### Locating the biaxial strain in the (100) plane at which Ta2O5 (Pmmn) attains a target volume per atom

At what biaxial strain in the (100) plane does Ta2O5 (Pmmn) attain a volume per atom of 13.906 Å³, to within 0.020 Å³? Calculations with PBE in VASP are used to answer this. Calculations are available only at the following settings: -2.25, -1.5, -0.75 and 0 %.

The first run, at 0 %, gives 14.168 Å³.

The result up to this point is too high. Given that stretching a crystal usually gives it more volume, the setting -1.5 % is examined next. It gives 13.901 Å³.

The result lies within the tolerance, so the search is concluded.